Finding the thickness of a film with (100) faces that gives Al2GaAs3 (I-4m2) a chosen ionisation energy

This example asks at which thickness of a film with (100) faces the ionisation energy of Al2GaAs3 (I-4m2) equals 5.530 eV, to within 0.020 eV. We answer it by calculations in ABINIT with PBEsol. Calculations are available only at the following settings: 4, 6, 8 and 10 Å.

A first run at 6 Å yields 5.256 eV. The result is too low, but one run says nothing about the direction. A second run at 4 Å gives 5.521 eV. At 4 Å we obtain 5.521 eV, which meets the target. In total the search needed two runs.